**A crystal with a chosen minimum direct gap among crystals of space group P3m1**

Among 12 crystals of space group P3m1, we search for a minimum direct gap of 1.719 eV, with a tolerance of 0.100 eV. The minimum direct gap is calculated for one candidate after another, with G0W0@PBEsol in VASP 6.6.1. Before these calculations, the structures had been relaxed with a different method, PBE. The following table lists the mean atomic mass of the candidates, which is already known.

| candidate | mean atomic mass (u) |
|---|---|
| Al2AsP | 39.96 |
| GaAlP2 | 39.66 |
| B2SbAs | 54.58 |
| RbLiSO | 35.12 |
| LaY2ScO6 | 45.77 |
| GaAl3N4 | 25.84 |
| AlGaInP3 | 50.74 |
| Na3Li3Sb2 | 41.66 |
| ZnCdTe2 | 108.25 |
| CaTiSO2 | 30.40 |
| Si5Ge | 35.51 |
| ScGaN2 | 35.67 |

The choice was guided by earlier results for crystals of space group P3m1. In that group, those with a higher mean atomic mass mostly have a smaller minimum direct gap.

The search begins with LaY2ScO6. Its minimum direct gap is 5.749 eV. That value is too high. We move to a higher mean atomic mass and take ZnCdTe2, whose mean atomic mass is 108.25 u. The result is 1.279 eV. This is too low. So we pick a crystal with a lower mean atomic mass: B2SbAs, with 54.58 u. It gives 1.666 eV. It meets the target within the tolerance. The search needed three runs to find this crystal.